Calculations with Quantum ESPRESSO at the PBEsol level were carried out candidate by candidate to find which of 13 crystals of space group R3m that contain nitrogen has a linear thermal expansion coefficient at 300 K of 3.8 ×10⁻⁶/K within 0.1 ×10⁻⁶/K. From earlier calculations, the formation energy is available for all candidates. These values are listed below.

| candidate | formation energy (eV/atom) |
|---|---|
| AlBAsN | -0.60 |
| AlBPN | -0.82 |
| GaAlN2 | -1.04 |
| YScN2 | -1.61 |
| ZnGeN2 | -0.14 |
| Al2PN | -0.70 |
| GaInN2 | -0.25 |
| ScInN2 | -0.88 |
| MgGeN2 | -0.48 |
| AlBN2 | -1.06 |
| InAlN2 | -0.65 |
| CdGeN2 | 0.21 |
| AlBSbN | -0.23 |

Among crystals of space group R3m that contain nitrogen, a higher formation energy has mostly gone with a larger linear thermal expansion coefficient at 300 K in earlier results, and the choice of candidates is guided by this.

1. A first calculation for AlBSbN gives 5.2 ×10⁻⁶/K.
2. With the result above the target, we turned to AlBN2, whose formation energy of -1.06 eV/atom is lower, and found 4.8 ×10⁻⁶/K.
3. Being too high, this led us to a candidate with a lower formation energy, namely YScN2 (-1.61 eV/atom), for which the calculation gives 3.8 ×10⁻⁶/K.

This matches the target of 3.8 ×10⁻⁶/K within the tolerance, so this crystal is the one in question.